Target: an effective electron mass of 0.254 mₑ within 0.030 mₑ, among 14 crystals of space group Cm that contain phosphorus. Each candidate is calculated in turn with PBEsol in VASP.

From previous calculations, the candidates have the following band gaps:

```json
[
  {"candidate": "CsPTeH2O3", "band gap (eV)": 2.67},
  {"candidate": "Ta2BiPSe4O4", "band gap (eV)": 1.45},
  {"candidate": "AlGa3As3P", "band gap (eV)": 0.90},
  {"candidate": "AlInSbP", "band gap (eV)": 0.46},
  {"candidate": "KPTeH2O3", "band gap (eV)": 2.94},
  {"candidate": "AsP2N5", "band gap (eV)": 2.43},
  {"candidate": "Al2Ga2As3P", "band gap (eV)": 0.99},
  {"candidate": "Al3InSb2AsP", "band gap (eV)": 0.71},
  {"candidate": "AlGaIn2As3P", "band gap (eV)": 0.45},
  {"candidate": "RbPTeH2O3", "band gap (eV)": 2.83},
  {"candidate": "Al4GaB3P8", "band gap (eV)": 0.57},
  {"candidate": "Cs4P2S5", "band gap (eV)": 2.07},
  {"candidate": "Al3In2P4N", "band gap (eV)": 0.62},
  {"candidate": "B3AsP2", "band gap (eV)": 0.89}
]
```

Among crystals of space group Cm that contain phosphorus, those with a larger band gap have mostly had a larger effective electron mass in earlier results, which guides the search.

Starting with RbPTeH2O3: effective electron mass 0.596 mₑ.

Above the target, so a smaller band gap is tried next. Cs4P2S5, at 2.07 eV, gives 1.074 mₑ.

The result for Cs4P2S5 runs against the rule of thumb, showing that more than band gap matters. The search continues. Since the value is too high, we choose AlGaIn2As3P, whose band gap is smaller at 0.45 eV. Its result is 0.040 mₑ.

A straight line through the last two results puts the target at a band gap of about 0.79 eV. Nearest among those left is Al3InSb2AsP (0.71 eV), giving 0.274 mₑ.

This crystal is the one looked for, and the search ends here.